# Formation energy of AlGa4In3As8 (Pm) versus share of In replaced by Sc: search for a target value

Runs with PBEsol in VASP determine at which share of In replaced by Sc the formation energy of AlGa4In3As8 (Pm) comes to -0.3745 eV/atom, within 0.0100 eV/atom. The available settings are limited to 0, 33.3, 66.7 and 100 %.

At 33.3 %, the first run yields -0.3141 eV/atom. This is too high, and one run does not show which way to go. A second run at 0 % gives -0.2523 eV/atom.

A linear estimate from the last two runs gives about 66 %. The closest setting available is 66.7 %, which yields -0.3747 eV/atom. This satisfies the target within tolerance, and the search ends.